Screening crystals of space group R-3m for a target volume per atom

To find which of 10 crystals of space group R-3m has a volume per atom of 23.386 Å³ within 0.500 Å³, candidates are calculated one at a time with PBE in VASP 6.6.1.

The table below gives the mean atomic mass of every candidate, which is known in advance.

```
candidate  mean atomic mass (u)
Ga5Bi                      92.9
K2ZrB2O6                   26.1
CaTi4O8                    27.7
MgAg                       66.1
Zn7Te6Se                   93.0
LaV6Sn5                    86.5
HfNbC2                     73.9
Dy2Co17B3                  61.8
Lu2Al3Fe                   81.1
K6CrRhF12                  30.9
```

Earlier results for crystals of space group R-3m show that those with a higher mean atomic mass mostly have a larger volume per atom. This guides the choice of the next candidate.

1. For the first candidate, CaTi4O8, the result is 13.300 Å³.
2. To bring the value up, a crystal with a higher mean atomic mass is chosen: Zn7Te6Se, at 93.0 u. It gives 23.326 Å³.

This crystal is the one that was looked for, so the search ends after two runs.